### Locating a target minimum direct gap within a set of crystals that contain sodium

We sought which of 10 crystals that contain sodium has a minimum direct gap of 2.919 eV, within 0.200 eV, calculating the minimum direct gap one candidate at a time with r2SCAN in GPAW.

The previously known mean atomic masses of the candidates are collected in the following table.

```
candidate,mean atomic mass (u)
NaAgSe (I4/mmm),69.94
Na3SiH7 (P4/mbm),9.46
Na3LuF6 (P2_1/c),35.79
NaCaF3 (cubic perovskite),24.01
Na2HgS2 (I4/mmm),62.14
NaHfTiBiO6 (F-43m),55.43
NaZnAs (half-Heusler),54.43
Na2LiScCl6 (Fm-3m),31.06
KNaTe (Pnma),63.23
Rb2NaTi2AgO6 (C2),41.13
```

Since earlier results for crystals that contain sodium show that a higher mean atomic mass mostly goes with a smaller minimum direct gap, the candidates are chosen with this in mind.

For the first candidate, NaHfTiBiO6, the calculation gives 1.780 eV. Being too low, this led us to a candidate with a lower mean atomic mass, namely Rb2NaTi2AgO6 (41.13 u), for which the calculation gives 2.861 eV. Since this lies within the tolerance, this crystal is the one that was looked for, and two runs were needed in all.